Density of BAs (wurtzite) as a function of biaxial strain in the (0001) plane

At which biaxial strain in the (0001) plane does the density of BAs (wurtzite) reach 5.25 g/cm³, within 0.02 g/cm³? Calculations with MACE-MPA-0 in MACE are used to find out. The available settings are limited to -2.4, -1.2, 0, +1.2 and +2.4 %.

The search opens with a run at 0 %. The result is 5.06 g/cm³. So far the result is too low, and stretching a crystal usually lowers its density. That points to -1.2 %, and the run there gives 5.15 g/cm³.

A straight line through the last two runs reaches the target at about -2.5 %. The nearest available setting is -2.4 %, which gives 5.25 g/cm³. That falls within tolerance, which finishes the search in three runs.